# Determination of the biaxial strain in the (110) plane at which Ge2SnPb (P-4m2) attains a prescribed volume per atom

This problem asks for the biaxial strain in the (110) plane that brings the volume per atom of Ge2SnPb (P-4m2) to 29.60 Å³, within 0.02 Å³. Each run is a PBEsol calculation in GPAW. The settings for which runs can be made are limited to -1.5, -1, -0.5 and 0 %. Values between or beyond these cannot be calculated.

The search begins at 0 %, where the result is 29.91 Å³. With the value too high, the choice of the next setting follows from physics: stretching a crystal usually gives it more volume. The run at -0.5 % gives 29.76 Å³. A linear estimate from the last two results places the target at about -1.03 %. The closest setting available, -1 %, gives 29.61 Å³. The result agrees with the target of 29.60 Å³ within the tolerance, so the search is complete after three runs.